The task was to find the strain along [001] under uniaxial stress at which the density of CsZn4P3 (P4/mmm) reached 4.68 g/cm³, within 0.01 g/cm³. This was answered with calculations using r2SCAN in VASP. Runs could be carried out only at -1.2, 0, +1.2 and +2.4 %.

The search began with a run at 0 % and a result of 4.72 g/cm³. The result was too high, and it is known that stretching a crystal usually lowers its density. The search therefore moved to +1.2 %, which gave 4.68 g/cm³. This met the requirement, and no further runs were made.